**Crystals of space group P-4m2 that contain sulfur: screening by lattice parameter a**

This section searches 10 crystals of space group P-4m2 that contain sulfur for one whose lattice parameter a is 3.864 Å, within 0.020 Å. Each candidate is calculated separately with PET-OMat-S+D3(BJ) in UPET 0.3.1.

For each candidate, the mean atomic mass is known in advance. The values are:

| candidate | mean atomic mass (u) |
|---|---|
| Zn2SeS | 60.45 |
| ZrHfS4 | 66.33 |
| Mg2SeS | 39.91 |
| Hg2SeS | 128.05 |
| Hg4TeS3 | 128.27 |
| Zn4TeS3 | 60.66 |
| Cd4TeS3 | 84.18 |
| CdZnS2 | 60.48 |
| CuInS2 | 60.62 |
| Zn3CdS4 | 54.60 |

The choice was guided by a trend found in earlier results for crystals of space group P-4m2 that contain sulfur: where the mean atomic mass is higher, the lattice parameter a is mostly larger as well.

The first calculation, for Cd4TeS3, yields a lattice parameter a of 4.275 Å. The result lies above the target, so Zn3CdS4, whose mean atomic mass is lower at 54.60 u, is calculated next. It yields 3.870 Å. As the result lies within the tolerance, the search ended with this crystal.